## Sr2TiSnO6 (I4/m): solving for the pressure that yields a given lattice parameter a

The question here is at which pressure the lattice parameter a of Sr2TiSnO6 (I4/m) reaches 5.65 Å, within 0.01 Å. We answer it with SevenNet-0 calculations in SevenNet 0.13.0. The settings available for a run are 0, 2, 4, 6 and 8 GPa, and nothing in between.

To begin, we calculate at 6 GPa. The result is 5.58 Å.
We know that pressure usually shortens the lattice parameters. With the current value too low, the workflow steps to 2 GPa and obtains 5.63 Å.
A straight line through the last two runs reaches the target at about 0.4 GPa. The nearest available setting is 0 GPa, which gives 5.65 Å.
This meets the target within the tolerance. The search took three runs in total.